**Biaxial strain in the (0001) plane required for a target volume per atom in AlGaPN (P3m1)**

AlGaPN (P3m1): the biaxial strain in the (0001) plane is sought at which the volume per atom equals 14.42 Å³ within 0.03 Å³. Runs use LDA in VASP. The available settings are limited to -3, -2, -1 and 0 %.

The search begins at -3 %, with a result of 14.05 Å³. Stretching a crystal usually gives it more volume. With the value too low, the next run uses -1 % and gives 14.44 Å³.

The run at -1 % meets the target of 14.42 Å³ with 14.44 Å³, after two runs. Exactly 14.42 Å³ corresponds, by interpolation, to about -1.10 %.